**Matching a wanted elastic constant C11 within crystals of three elements**

The goal is a crystal with an elastic constant C11 of 610.3 GPa. A deviation of up to 20.0 GPa is accepted. There are 16 crystals of three elements to choose from. We calculate them one by one with r2SCAN in the unnamed plane-wave code.

Earlier calculations provide the mean nearest-neighbour distance for each candidate, as listed in the table.

```
candidate  structure  mean nearest-neighbour distance (Å)
Ta2Al5Rh      P4/mmm                                2.720
Nb4GeC3        P-43m                                2.160
Sc2AlN3           R3                                1.988
Ta2AsP         P-6m2                                2.553
GaCuO2          R-3m                                1.884
TaNbC2        P4/nmm                                2.223
TaNbGe        I4/mmm                                2.670
LiSc2Rh      Heusler                                2.834
Cd2SeO         P-4m2                                2.383
WMoB            P3m1                                2.163
VMo3N4         P-6m2                                2.134
TiAlMo2       P4/mmm                                2.615
TiMoC2        P4/mmm                                2.158
AlCu5Au2      I4/mmm                                2.551
Al2CuPt         P3m1                                2.536
CdHg2Se3        P3m1                                2.668
```

For crystals of three elements, a larger mean nearest-neighbour distance mostly goes with a lower elastic constant C11. The search uses this trend to pick candidates. The first candidate is VMo3N4. Its elastic constant C11 comes out at 653.9 GPa. The value exceeds the target. A larger mean nearest-neighbour distance is called for. TaNbC2 has 2.223 Å and gives 604.3 GPa. This crystal meets the target of 610.3 GPa. No more candidates need testing.